The volume per atom of SnSiO4 (F-43m) as a function of pressure

The question here concerns SnSiO4 (F-43m): for what pressure is its volume per atom equal to 22.823 Å³, within 0.020 Å³? I address it with MACE-MPA-0, as implemented in MACE. The available data are limited to the settings 0, 0.5, 1, 1.5 and 2 GPa.

The first run, at 0 GPa, gives 22.928 Å³. The search has so far produced a value that is too high. As pressure lowers the volume per atom, the setting to try next is 1 GPa. Its result is 22.710 Å³. Drawing a straight line through the two most recent points, I expect the target at about 0.48 GPa. The nearest setting I can use is 0.5 GPa, giving 22.818 Å³. That is close enough to 22.823 Å³, and the search is complete.